Our target is a mean nearest-neighbour distance of 1.99 Å, with a tolerance of 0.02 Å. The candidates are 13 crystals that contain silicon. We compute their mean nearest-neighbour distances one by one with PBEsol in VASP 6.6.1.

The following table lists the mean atomic mass of each candidate, which is known beforehand.

| candidate | structure | mean atomic mass (u) |
|---|---|---|
| ZrTaSiC | R3m | 78.1 |
| Cs2SiF6 | Fm-3m | 45.3 |
| La2MgSiO6 | P4/mmm | 42.6 |
| Si9Pb | I-4m2 | 46.0 |
| TiPtSi2 | P2_1/m | 74.8 |
| Sc3CuAu2Si3 | Amm2 | 75.2 |
| ZrSi3Ge3C | P3m1 | 50.7 |
| Hf5AlSiC3 | R3m | 98.4 |
| Si3Ge5Pb2 | I-4m2 | 86.2 |
| Zr3Hf2Si2N3 | Immm | 72.9 |
| MgAg2SiS4 | Aem2 | 49.5 |
| InSi2PO8 | I-4m2 | 27.5 |
| NiPt7Si5Ge3 | Pm | 111.4 |

We can use a trend found in earlier results for crystals that contain silicon. In these crystals, the mean nearest-neighbour distance is mostly larger where the mean atomic mass is higher. That guides our choice.

First we take ZrTaSiC. Its mean nearest-neighbour distance is 2.34 Å. This is too high. So we choose a crystal with a lower mean atomic mass: La2MgSiO6, with 42.6 u. It gives 1.98 Å. This is within the tolerance. So this crystal is the one we were looking for.